Calculations in CP2K 2026.2 with LDA give the substitution energy of one candidate at a time. The search covers 9 lead-doped crystals. The target is 5.8 eV, within 0.1 eV.

Each candidate has a known distance to the site's neighbours. These values come from earlier calculations and are listed below.

```
candidate   crystal structure                      defect  mean distance to neighbours (Å)
CdP2                   Pna2_1  Pb-doped, cell of 24 atoms                            2.532
Ga2InBi2Sb               P3m1  Pb-doped, cell of 24 atoms                            2.934
Al3BiSbAs                P3m1  Pb-doped, cell of 24 atoms                            2.811
SiSn                     P3m1  Pb-doped, cell of 24 atoms                            2.731
Mo3Sb7                  Im-3m  Pb-doped, cell of 40 atoms                            2.979
Al2PN                    P3m1  Pb-doped, cell of 36 atoms                            2.528
SiBi4Te7                P-3m1  Pb-doped, cell of 48 atoms                            3.154
GeSb2Te2S2                R3m  Pb-doped, cell of 28 atoms                            2.975
Al5InN6                    Cm  Pb-doped, cell of 24 atoms                            2.228
```

Earlier results for lead-doped crystals show a trend. Those with a larger distance to the site's neighbours mostly have a lower substitution energy. This guides the choice.

The first candidate is Pb-doped Mo3Sb7. Its substitution energy comes out at 0.9 eV. This falls short. A smaller distance to the site's neighbours should help, so Pb-doped Al5InN6 is tried. Its distance to the site's neighbours is 2.228 Å, its result 5.8 eV. That is close enough to 5.8 eV. The search ends after two runs.